### Determining the strain along [010] under uniaxial stress needed for a given transverse strain of CdSnO3 (C2/m)

In this example we ask at which strain along [010] under uniaxial stress the transverse strain of CdSnO3 (C2/m) reaches 0.34 %, within 0.07 %. We answer the question with calculations using PBE in VASP. The available settings are limited to -2.4, -1.2, +1.2 and +2.4 %, and the answer must be sought among these.

We begin at -2.4 % and obtain 0.70 %. Our result is too high, and we use what is known to decide the next step. As a crystal that is stretched in one direction usually shrinks across it, the appropriate setting is -1.2 %. With it we obtain 0.37 %. The result meets the target of 0.34 % within the tolerance, and no further runs are needed.